### Search over pressure for a target lattice parameter a of LaV2AgO6 (P4/mmm)

This section finds the pressure giving LaV2AgO6 (P4/mmm) a lattice parameter a of 3.821 Å, within 0.003 Å, using PBE calculations in VASP. No runs are provided outside the set 0, 2, 4 and 8 GPa.

The search starts at 0 GPa, which gives 3.848 Å.
Value so far: too high. Physically, pressure usually shortens the lattice parameters. The search therefore moves to 2 GPa, with the result 3.834 Å.
From the last two points, a straight line predicts the target at about 3.9 GPa. Running at 4 GPa, the nearest available value, gives 3.821 Å.
That lies within the tolerance, so no further runs are made.